### Adjusting thickness of a film with (10-10) faces to reach a specified band gap in CdTe (wurtzite)

For CdTe (wurtzite), the thickness of a film with (10-10) faces is varied until the band gap comes to 1.780 eV, within 0.030 eV. The calculations use r2SCAN in VASP 6.6.1. No settings other than 4, 7.9, 11.9 and 15.9 Å can be run.

The search begins at 11.9 Å, which gives 1.659 eV.

This is below the target. One run does not show which way to go, so a second run is made at 7.9 Å. It gives 1.798 eV.

This is within the tolerance, and the search ends after two runs.